# Tuning the mean nearest-neighbour distance of NaBr (rock salt) by pressure

This section determines the pressure at which the mean nearest-neighbour distance of NaBr (rock salt) reaches 2.8694 Å, within 0.0090 Å. The answer is obtained from PET-OMat-S+D3(BJ) calculations in UPET. The available runs are restricted to the settings 0, 1.5, 3 and 6 GPa.

The search starts at 0 GPa, where the result is 2.9470 Å. It is known that pressure usually brings the atoms closer together. With the present value too high, the appropriate next setting is 1.5 GPa, and it gives 2.8947 Å. The last step moved in the right direction but not far enough. The next run, at 3 GPa, goes further and gives 2.8494 Å. No available setting reproduces the target of 2.8694 Å within the tolerance. It lies between the results for the neighbouring settings 1.5 GPa and 3 GPa, of which 3 GPa is closer, with 2.8494 Å. Linear interpolation between the two gives about 2.3 GPa.